The aim is to find, among 11 crystals that contain oxygen, one with a band gap of 2.268 eV, within 0.100 eV. We calculate the band gap for one candidate at a time with r2SCAN+D3(BJ) in VASP 6.6.1. For the structures, we relied on a prior relaxation with PBE.

Here is the mean atomic mass of every candidate, known beforehand:

\begin{tabular}{lrr}
\hline
candidate & structure & mean atomic mass (u) \\
\hline
In2O3 & Pbcn & 55.53 \\
LaInO3 & Pnma & 60.35 \\
CaLaSn2O6 & R32 & 51.24 \\
SnSiO4 & P2 & 35.13 \\
CdSiO3 & R32 & 37.70 \\
SnO2 & P6\_222 & 50.24 \\
SnSiO4 & I-4 & 35.13 \\
Mg5ZnO6 & C2/m & 23.57 \\
RbTlBi2O4 & C2 & 96.48 \\
CdSO4 & Pmn2\_1 & 34.74 \\
Lu4S3O3 & Cm & 84.41 \\
\hline
\end{tabular}

Since earlier results for crystals that contain oxygen show a higher mean atomic mass mostly going with a smaller band gap, the search follows that pattern when choosing candidates. First up is SnSiO4 (I-4). Its band gap comes out at 3.784 eV. The result is above the target, so the next candidate should have a higher mean atomic mass. LaInO3, with 60.35 u, comes out at 3.280 eV. That is too high, so next comes a crystal with a higher mean atomic mass: Lu4S3O3, at 84.41 u. It gives 2.225 eV. So this is the crystal we were looking for.